At which biaxial strain in the (0001) plane does the mean nearest-neighbour distance of Ga2TeSe (P-6m2) come to 2.4982 Å, within 0.0009 Å? We answer this with PBE+D3(BJ) calculations in GPAW. Calculations are available only at -3, -2, -1 and 0 %.

At 0 %, the first calculation yields 2.5166 Å. The value so far is too high. Since stretching a crystal usually moves its atoms apart, the next run used -1 %, which gave 2.5101 Å.

From the last two runs, a linear estimate puts the target at about -2.8 %. The closest available setting is -3 %, which gives 2.4980 Å. The result meets the target of 2.4982 Å within the tolerance, ending the search after three runs.